The aim was a volume per atom of 9.044 Å³ for CrNiO3 (R3c), within 0.004 Å³, by adjusting the strain along [1-100] under uniaxial stress. All runs were PBEsol calculations in VASP. Bear in mind that the only settings available for runs are -1.5, -0.75, 0, +0.75 and +1.5 %.

To begin with I did a run at 0 % and got 9.085 Å³. Because stretching a crystal usually gives it more volume, a value that is too high tells you which side of the range to search. I therefore went to −1.5 % and got 9.042 Å³. That falls within the tolerance, so no further runs were needed.